**Finding a crystal with a chosen heat capacity at 300 K among crystals that contain titanium**

We look for a crystal with a heat capacity at 300 K of 24.3 J/(K·mol of atoms), give or take 0.4 J/(K·mol of atoms), among 14 crystals that contain titanium. Each candidate is calculated in turn with PBEsol in VASP 6.6.1.

Earlier calculations provide the mean nearest-neighbour distance of every candidate, as summarized in the following table.

```
candidate  structure  mean nearest-neighbour distance (Å)
TiAlNi2      Heusler                               2.5229
Ti2CuRu       P4/mmm                               2.6305
TiSi3O8         Cmmm                               1.7939
TiRu2Si       P4/mmm                               2.5714
TiTa3C4        Pm-3m                               2.2060
Ti2VCN2       I4/mmm                               2.0702
Ti2VC3        I4/mmm                               2.0869
Ti2AlB6         R-3m                               1.9371
TiAlAg      P6_3/mmc                               2.6546
Ti2FeRe       P4/mmm                               2.6092
TiTaC2          R-3m                               2.1814
Hf3TiC4        Pm-3m                               2.2707
ZrTi          P4/mmm                               3.0039
TiRu6W        P4/mmm                               2.6864
```

To choose among the candidates, we relied on a trend seen in earlier results for crystals that contain titanium: a larger mean nearest-neighbour distance mostly comes with a higher heat capacity at 300 K.

The search begins with TiTa3C4. Its heat capacity at 300 K is 18.3 J/(K·mol of atoms). Since the value is too low, the next choice is TiRu6W, with a larger mean nearest-neighbour distance of 2.6864 Å. Its result is 24.9 J/(K·mol of atoms). The next candidate is chosen with a straight line through the last two results, which meets the target at a mean nearest-neighbour distance of about 2.6427 Å. This is closest to TiAlAg (2.6546 Å), which gives 24.2 J/(K·mol of atoms). This is within the tolerance of the target value, so this crystal is the one we wanted and no further candidates need to be checked.